Determination of the share of S replaced by Se at which ZrS2 (single layer) attains a prescribed lattice parameter b

The share of S replaced by Se at which the lattice parameter b of ZrS2 (single layer) attains 6.47 Å, to within 0.01 Å, is to be determined. For this purpose, calculations are carried out with PBE using VASP. The settings open to calculation are restricted to 0, 25, 50, 75 and 100 %.

The search is begun at 25 %, where 6.42 Å is obtained. The result lies below the target, and one run does not indicate the direction of change. A second run is therefore made at 75 %, giving 6.52 Å.

If the last two runs are joined by a straight line, the target is reached at about 50 %. The nearest setting that can be used is 50 %, where the value is 6.47 Å. This value lies within the tolerance of the target, so the search is concluded after three runs.